**Screening crystals that contain lithium for a target value of longitudinal speed of sound**

This section follows a search among 10 crystals that contain lithium for a longitudinal speed of sound of 3.735 km/s, within 0.080 km/s, in which the candidates are calculated one at a time with PBE+D3(BJ) in CP2K. The candidates are listed below together with their mean atomic mass, which is known already.

```json
[
  {"candidate": "Li3Ag", "structure": "P6_3/mmc", "mean atomic mass (u)": 32},
  {"candidate": "LiZnAs", "structure": "half-Heusler", "mean atomic mass (u)": 49},
  {"candidate": "LiAgSe", "structure": "half-Heusler", "mean atomic mass (u)": 65},
  {"candidate": "LiInTe2", "structure": "I-42d", "mean atomic mass (u)": 94},
  {"candidate": "LiPb", "structure": "CsCl type", "mean atomic mass (u)": 107},
  {"candidate": "Li3Ag", "structure": "I4/mmm", "mean atomic mass (u)": 32},
  {"candidate": "Ca2LiGa", "structure": "Heusler", "mean atomic mass (u)": 39},
  {"candidate": "LiAgTe", "structure": "half-Heusler", "mean atomic mass (u)": 81},
  {"candidate": "LiAlAg2", "structure": "Heusler", "mean atomic mass (u)": 62},
  {"candidate": "LiCl", "structure": "rock salt", "mean atomic mass (u)": 21}
]
```

Earlier results for crystals that contain lithium show that those with a higher mean atomic mass mostly have a lower longitudinal speed of sound. This guides the choice among the candidates.

We begin with LiPb, for which the calculation gives 2.588 km/s. This is too low, so a crystal with a lower mean atomic mass comes next: LiAgTe, whose mean atomic mass is 81 u. It gives 3.284 km/s. A linear estimate through the last two points gives a mean atomic mass of about 64 u for the target. The remaining candidate closest to this is LiAgSe, with 65 u, and the calculation gives 3.707 km/s. That agrees with 3.735 km/s within the tolerance, so this crystal is the one we were looking for.